Finding the biaxial strain in the (001) plane that gives Al3GaAs2P2 (Pm) a wanted density

At which biaxial strain in the (001) plane does Al3GaAs2P2 (Pm) have a density of 3.43 g/cm³, within 0.01 g/cm³? To find out, we run PBE calculations in CP2K at several settings. Here the available settings are -1, 0, +1 and +2 %, and results exist for no others.

At 0 %, the first run gives a value of 3.38 g/cm³.

As the value we have is too low, we use the fact that stretching a crystal usually lowers its density to decide where to go next. This points to -1 %, for which the calculation gives 3.43 g/cm³.

The result agrees with 3.43 g/cm³ to within the tolerance, and no further runs are needed.